This section concerns the strain along [11-20] under uniaxial stress needed for the volume per atom of SiC (P6_3mc) to reach 10.380 Å³, within a tolerance of 0.004 Å³. I ran MEAM calculations in LAMMPS at successive settings. Calculations can be carried out only at the following settings: -0.5, 0, +0.5 and +1 %.

My first run used 0 % and gave a value of 10.353 Å³.

The value obtained so far was too low. Since stretching a crystal usually gives it more volume, I chose +1 % as the next setting, which gave 10.406 Å³.

From a linear estimate through the last two points, the target should lie at roughly +0.51 %. I chose +0.5 % as the nearest available setting, which gave 10.380 Å³.

The result agrees with the target within the tolerance, and the search was complete after three runs.

The runs discussed so far are summarised below, in the order in which I made them.

| strain (%) | volume per atom (Å³) |
|---|---|
| 0 | 10.353 |
| 1 | 10.406 |
| 0.5 | 10.380 |